To determine at which pressure the mean nearest-neighbour distance of MgGa6Ir6 (P6/mmm) comes to 2.55 Å (within 0.01 Å), we performed a series of MACE-MPA-0 calculations with MACE 0.3.16. Runs can be carried out only at 0, 4, 8 and 16 GPa, with no intermediate settings.

The first run, at 0 GPa, gives 2.58 Å. It is known that pressure usually brings the atoms closer together. As the value reached so far is too high, the search moves to the side this points to, where 4 GPa gives 2.57 Å.

The value approaches the target but does not yet reach it. Going further, to 16 GPa, gives 2.52 Å. A straight line through the last two runs reaches the target at about 8.8 GPa. The nearest available setting is 8 GPa, which gives 2.55 Å. Since this is within the tolerance, the search is complete after four runs.